# Dependence of the mean nearest-neighbour distance of FeCo7 (Fmmm) on biaxial strain in the (010) plane

Target: mean nearest-neighbour distance of FeCo7 (Fmmm) equal to 2.431 Å (tolerance 0.004 Å). Varied: biaxial strain in the (010) plane. Method: PBE, Quantum ESPRESSO. The permitted settings are -3, -2, -1 and 0 %. No other values can be requested.

The first run, at -1 %, gives 2.453 Å. Value so far: too high. Physically, stretching a crystal usually moves its atoms apart. The search therefore moves to -3 %, with the result 2.405 Å.

From the last two points, a straight line predicts the target at about -1.9 %. Running at -2 %, the nearest available value, gives 2.429 Å. This value meets the target within the tolerance, and the search is finished after three runs.